We searched 11 crystals of four elements for a band gap of 1.38 eV (tolerance 0.10 eV), calculating one candidate after another with PBEsol in GPAW. The geometries used here come from an earlier relaxation with PBE.

The table lists the known mean atomic mass of every candidate.

| candidate | mean atomic mass (u) |
|---|---|
| MgZnCd2Te4 (I-4) | 103.1 |
| La2ScAl3O9 (Cmmm) | 36.5 |
| Sr2HfNbO6 (P4/mmm) | 54.3 |
| TiTaCo2Si2 (P2_1/m) | 67.1 |
| TiPt3Si3Ge (Pm) | 98.7 |
| MgCu2SnTe4 (I-4) | 97.6 |
| Ba2ZrTiO6 (Amm2) | 51.0 |
| ZrHfTi2O8 (P422) | 41.1 |
| Sr2TaAlO6 (Fm-3m) | 47.9 |
| Co2AuPdGe4 (Pm) | 89.0 |
| AlGaAsP (R3m) | 50.7 |

Among earlier results for crystals of four elements, those with a higher mean atomic mass mostly have a smaller band gap, which guides the choice here.

1. The search starts with Sr2TaAlO6, giving 3.53 eV.
2. The result is above the target, so we moved to Co2AuPdGe4, whose mean atomic mass is higher at 89.0 u. It gives 0.00 eV.
3. A straight line through the last two results puts the target at a mean atomic mass of about 72.9 u. Of those left, TiTaCo2Si2 comes nearest (67.1 u), and it gives 0.00 eV.
4. That is too low, so next is a crystal with a lower mean atomic mass: AlGaAsP, at 50.7 u. It gives 1.04 eV.

No crystal was found. On the evidence gathered and the rule steering the search, the mean atomic mass ought to lie between 47.9 u and 50.7 u, and no untried candidate has a mean atomic mass in that range. The best result was AlGaAsP's, at 1.04 eV.